Search over strain along [001] under uniaxial stress for AlGa2SbAs2 (Cm). Goal: minimum direct gap 0.393 eV ± 0.005 eV. Each run uses PBE in VASP. The available settings are limited to -2.25, -1.5, -0.75 and 0 %.

Starting at 0 %, the calculation gives 0.323 eV.

The first run used the setting at one end of the range, and its value came out too low. That leaves only the settings on one side, so -1.5 % is tried next. It gives 0.395 eV. This meets the target of 0.393 eV within tolerance, so no further runs are needed.